The question is which number of layers brings the electron affinity of LuYCl6 (C2) to 2.759 eV, within 0.010 eV. Calculations with HSE06@PBE in GPAW answer it. The structures were relaxed beforehand with PBE+D3(BJ). The available settings are 1, 2, 3 and 4 layers. No others can be run.

Run one is at 1 layer. It gives 2.638 eV. The first setting lay at the edge of the range. The resulting value was too low. The search could only continue in one direction. It continued with 3 layers. The value there is 2.810 eV. The target is bracketed by 1 layer and 3 layers. The setting 2 layers sits between them and gives 2.757 eV. This matches the target within the tolerance. The search ends here.

The table lists every run described above, in the order made.

```
layers  electron affinity (eV)
1                        2.638
3                        2.810
2                        2.757
```